The question was which of 12 crystals that contain titanium had a mean nearest-neighbour distance of 1.932 Å, within 0.020 Å. The mean nearest-neighbour distance was calculated for one candidate at a time with PBE in VASP 6.6.1.

The mean atomic mass of each candidate was already known and is listed in the following table.

```
candidate	mean atomic mass (u)
ZrTiO4 (P4/nbm)	33.85
TiNbB4 (Immm)	30.67
Ti4CN (I-4m2)	36.25
Hf2Ti2C3N (R-3m)	62.84
TiNiO3 (R-3)	30.91
Y2TiNiO6 (P4/mmm)	38.04
Zr2HfTiN4 (P2/m)	58.10
CaTi4S8 (R-3m)	37.54
MgTi11Si8 (P4/m)	38.78
Ti3AlN4 (Pm-3m)	28.33
Ti4ZnPbC2 (P-6m2)	61.01
NaLi3TiSe4 (P-43m)	45.28
```

For crystals that contain titanium, a higher mean atomic mass had mostly coincided with a larger mean nearest-neighbour distance in earlier results, so candidates were selected with this in mind.

The calculation for Y2TiNiO6, the first candidate, gave 2.045 Å. The result was too high. A candidate with a lower mean atomic mass was therefore chosen, TiNiO3 at 30.91 u, and it gave 1.918 Å. This crystal met the target within the tolerance, which concluded the search after two runs.